Which biaxial strain in the (0001) plane gives WMoSe4 (P-6m2) a minimum direct gap of 1.125 eV, within 0.030 eV? Runs with LDA in Elk settle it. Relaxation of the structures had been done earlier, with PBE+D3(BJ). You can run the calculation at -1.5, 0, +1.5 and +3 %, but at no other setting.

A first calculation at 0 % yields 1.342 eV. The value is too high, and with only one run the direction is open, so a second run is made at -1.5 %. Result: 1.500 eV. A straight line through the last two results points to roughly +2.1 %. We take +1.5 %, the nearest setting available, and get 1.198 eV. The step was in the right direction but fell short. Continuing to +3 % gives 1.068 eV. Between the neighbouring settings +1.5 % and +3 % the result passes 1.125 eV, yet both miss the tolerance. The nearer is +3 % at 1.068 eV, and interpolating between them gives roughly +2.3 %.